Which of 8 crystals of space group P3m1 has an elastic constant C33 of 362.8 GPa, within 20.0 GPa? We calculate the elastic constant C33 candidate by candidate with SevenNet-l3i5 in SevenNet. We take the volume per atom of each candidate from earlier calculations and collect it in the table below.

| candidate | volume per atom (Å³) |
|---|---|
| HfVCN | 10.6 |
| TaMoN | 12.8 |
| Zr4TaV3C4N4 | 11.4 |
| MnZnSO | 17.0 |
| Zn5HgTe6 | 30.7 |
| Si3Ge3Sn2 | 25.1 |
| LaYSc2O6 | 13.4 |
| TaNbVC3 | 10.7 |

Among crystals of space group P3m1, a larger volume per atom has mostly gone together with a lower elastic constant C33 in earlier results, and the search makes use of this.

We start with MnZnSO. The calculation gives 90.2 GPa. This is too low, so we take a crystal with a smaller volume per atom next: HfVCN, whose volume per atom is 10.6 Å³. It gives 527.8 GPa. A linear estimate from the last two results places the target near a volume per atom of 13.0 Å³. We take TaMoN, the closest remaining candidate at 12.8 Å³, and obtain 439.0 GPa. Drawing a straight line through the last two results, we expect the target at a volume per atom of about 14.7 Å³. The nearest candidate left is LaYSc2O6 (13.4 Å³), which yields 121.9 GPa. We end the search after four runs with no crystal found. Applied to the values obtained, the rule that guides the search requires a volume per atom between 12.8 Å³ and 13.4 Å³. All untried candidates lie outside this window. The closest value is TaMoN's, 439.0 GPa.